At which strain along [010] under uniaxial stress does the volume per atom of SiGe5Sn4 (Imm2) come to 27.32 Å³, within a tolerance of 0.01 Å³? This is established through calculations with GFN1-xTB using tblite. The set of permitted settings comprises -1.5, 0, +1.5 and +3 % and nothing beyond these.

An initial calculation at +1.5 % yields 27.29 Å³. The result so far is too low. The relation that stretching a crystal usually gives it more volume determines the side on which the search continues, and the calculation at +3 % yields 27.32 Å³. The target is thereby reached within the tolerance, and the search closes after two runs.